## A screen of crystals that contain tin by formation energy

We looked among 13 crystals that contain tin for one whose formation energy came to -1.566 eV/atom, within 0.060 eV/atom, calculating one candidate after another with PBE+D3(BJ) in VASP 6.6.1. Previous calculations supplied the starting point, namely the volume per atom of each candidate, listed here.

```
candidate,structure,volume per atom (Å³)
Sn2TeSe2S,P-3m1,25.8
Hf2TiSnS8,Cm,21.1
MoSnTeO8,P3m1,16.4
ZnSn5O6,Cm,17.3
MgSnO2,P4/nmm,14.4
InCuSn,I4mm,20.4
SnO2,CdI2 type,13.7
SnPI,P3m1,28.0
Zr2VSnSe8,P-3m1,23.3
Sn5SeS9,P3m1,22.8
GeSnTeSe3,P3m1,25.2
Sn2I3Br,P3m1,38.7
Zn2CdSnO4,Imm2,15.8
```

This rule held for crystals that contain tin in earlier results: those with a larger volume per atom mostly had a higher formation energy. It shaped the order of the search. The search began with InCuSn, which gave 0.093 eV/atom. Too high, and the search moved to a smaller volume per atom, choosing SnO2 (13.7 Å³), which gave -1.562 eV/atom. The calculation for SnO2 gave -1.562 eV/atom, within the tolerance, so the search ended there after two runs.